## How biaxial strain in the (0001) plane controls the mean nearest-neighbour distance of BiFeO3 (R3c)

For BiFeO3 (R3c), the mean nearest-neighbour distance depends on biaxial strain in the (0001) plane. Which value gives 2.0688 Å, within 0.0009 Å? SevenNet-l3i5 calculations in SevenNet decide. The choice of settings is fixed. Calculations can be done at 0, +0.75, +1.5 and +2.25 %, and at no other values.

We start at 0 %. The result is 2.0613 Å. Our value is too low. Because stretching a crystal usually moves its atoms apart, the search moves toward +0.75 %. That run gives 2.0661 Å. The linear estimate from the last two runs is +1.17 %. Nearest to that is +1.5 %, which gives 2.0706 Å. No setting meets the tolerance. The target of 2.0688 Å lies between the results for +0.75 % and +1.5 %, which are neighbours. Neither is close enough. The closest is +1.5 %, with 2.0706 Å. A straight line between the two results reaches the target at about +1.20 %.